Using PBEsol in VASP 6.6.1, the pressure was adjusted from run to run to bring the lattice parameter a of TiAl (P4/mmm) to 2.787 Å, within 0.004 Å. The available settings are limited to 0, 3, 6 and 9 GPa.

A first calculation at 3 GPa returns 2.775 Å.

It is known that pressure usually shortens the lattice parameters. As the value at this point was too low, 0 GPa was chosen next and returned 2.797 Å. The search ends without a match. The target of 2.787 Å lies between the results for 0 GPa and 3 GPa, which are neighbours among the available settings, yet both are outside the tolerance. 0 GPa comes closest with 2.797 Å. Interpolating linearly gives roughly 1.4 GPa.